Let's search 11 crystals of space group P-43m that contain germanium for one whose lattice parameter a comes to 5.70 Å, within 0.02 Å, calculating one candidate at a time with HSE06 in the unnamed plane-wave code. Each candidate comes with a known mean atomic mass:

```
candidate    mean atomic mass (u)
Si3Ge4Sn                    61.69
Pt4Si3Ge5                  102.31
SiGe4Sn3                    84.34
Pt4Si5Ge3                   94.89
Ti4NiPt3Ge4                 93.83
Zr4PdPt3Ge4                112.26
Ti4Ni3PtGe4                 71.10
Ti4PdPt3Ge4                 97.80
Zr3TiNi4Ge4                 70.57
Hf4PdPt3Ge4                141.34
ZrTi3Ni4Ge4                 63.34
```

Earlier results for crystals of space group P-43m that contain germanium show that those with a higher mean atomic mass mostly have a larger lattice parameter a, so we use that to choose.

The search opens with Zr3TiNi4Ge4, with a lattice parameter a of 5.79 Å.

The value is too high. A crystal with a lower mean atomic mass is taken next, Si3Ge4Sn (61.69 u), and gives 5.69 Å.

That matches 5.70 Å, so the search ends here after two runs.